### Finding a target formation energy among crystals that contain tungsten

The goal is a crystal with a formation energy of -0.3435 eV/atom. A deviation of up to 0.0600 eV/atom is accepted. There are 10 crystals that contain tungsten to choose from. We calculate them one by one with r2SCAN in VASP. Each candidate is listed below with its known mean atomic mass.

| candidate | mean atomic mass (u) |
|---|---|
| TiW3Si5 (Cm) | 82.2 |
| Nb3Al2W3 (Pmm2) | 110.5 |
| WMoS2O2 (Cmmm) | 62.7 |
| ZnCd5W2N8 (P1) | 69.2 |
| WP2 (Cmc2_1) | 81.9 |
| TaWSi2 (R-3m) | 105.2 |
| W2MoSn6 (C222) | 130.7 |
| NbAl6W (P4/mmm) | 54.8 |
| WSO6 (Cmmm) | 39.0 |
| WSi2C3 (P3m1) | 46.0 |

Earlier results for crystals that contain tungsten show that those with a higher mean atomic mass mostly have a higher formation energy. This guides the choice of candidate.

We start with WSO6. The calculated formation energy is -1.2860 eV/atom.

Too low. The next candidate should have a higher mean atomic mass. TiW3Si5, at 82.2 u, gives -0.2601 eV/atom.

The last two results suggest, on a straight line, a mean atomic mass of about 78.7 u. So WP2 comes next, with 81.9 u. It gives -0.4012 eV/atom.

This is the crystal that was sought.